For CaMgC2O6 (R-3), the aim is to find the biaxial strain in the (0001) plane at which the minimum direct gap comes to 7.71 eV, within 0.01 eV, using HSE06@PBE calculations in GPAW. The crystal structures had been relaxed beforehand with PBEsol. Within this work, runs are possible at -3, -2, -1 and 0 % and at no other settings.

Starting at 0 %, the calculation gives 7.73 eV. A value that is too high at an end of the range leaves just one direction to go. So the search moves to −2 %. This run gives 7.68 eV. Drawing a straight line through the last two results puts the target at about −0.8 %, so the next run is at −1 %, the nearest setting available. It gives 7.71 eV. The tolerance is satisfied at this point, which concludes the search.